Among 15 crystals that contain indium, find one with a band gap of 3.0 eV to within 0.1 eV. Each candidate needs its own r2SCAN calculation in the unnamed plane-wave code.

Earlier calculations give the volume per atom of each candidate. They are listed below.

| candidate | structure | volume per atom (Å³) |
|---|---|---|
| ScAl2InN4 | Pmmm | 10.369 |
| Zn2AlGaIn2O8 | R3m | 11.414 |
| BaMgIn3 | I-4m2 | 29.515 |
| Ga3In2P5 | R3m | 22.416 |
| LiIn2TlC2 | P-6m2 | 18.348 |
| InAuO2 | P6_3/mmc | 14.749 |
| YSc2Ga2InN6 | Cm | 11.596 |
| GaInO3 | R-3c | 10.724 |
| Sc2AlIn2N5 | R-3m | 11.252 |
| InB5P6 | Cm | 13.749 |
| AlGaInB5N8 | Pm | 8.286 |
| InCu | P4/nmm | 17.902 |
| In5AsP4 | R3m | 26.289 |
| Al3In3Sb2AsP3 | P1 | 26.031 |
| InCu2BS4 | I-4 | 17.464 |

We use a rule from earlier results for crystals that contain indium. A larger volume per atom usually comes with a smaller band gap. This guides the choice.

Our first choice is BaMgIn3. The calculation gives 0.0 eV.

A smaller volume per atom should bring the value up. So we try GaInO3, at 10.724 Å³. The result is 2.1 eV.

This is below the target. Next comes AlGaInB5N8, whose volume per atom is smaller: 8.286 Å³. It gives 2.9 eV.

This crystal meets the target of 3.0 eV. The search is complete.